Elastic constant C11 among crystals of space group P-43m

The task is to identify which of 14 crystals of space group P-43m has an elastic constant C11 within 4.00 GPa of 421.79 GPa, calculating the elastic constant C11 with PET-OMat-S in UPET 0.3.1 for one candidate at a time.

The table below lists the volume per atom of every candidate, taken from earlier calculations.

| candidate | volume per atom (Å³) |
|---|---|
| Ga4SbAs3 | 25.4 |
| Hg4TeSe3 | 32.3 |
| Hg4SeS3 | 27.9 |
| Cu3AsSe4 | 22.1 |
| NaAg3Cl4 | 28.3 |
| In4SbAs3 | 31.3 |
| Al4SbAs3 | 25.2 |
| Be4SeS3 | 15.2 |
| Si3Sn5 | 30.0 |
| Al4As3P | 22.8 |
| Co4OsN4 | 10.2 |
| Na2Cd3Se4 | 29.4 |
| ZnCd3Se4 | 28.2 |
| Mg3Cu3P4 | 18.0 |

Within crystals of space group P-43m, earlier results link a larger volume per atom to a lower elastic constant C11 in most cases. Candidates are chosen with this in mind.

The first candidate is NaAg3Cl4, with an elastic constant C11 of 28.31 GPa. Too low. Next is Co4OsN4, whose volume per atom is smaller at 10.2 Å³. Result: 421.65 GPa. This crystal meets the target of 421.79 GPa, and the search stops here.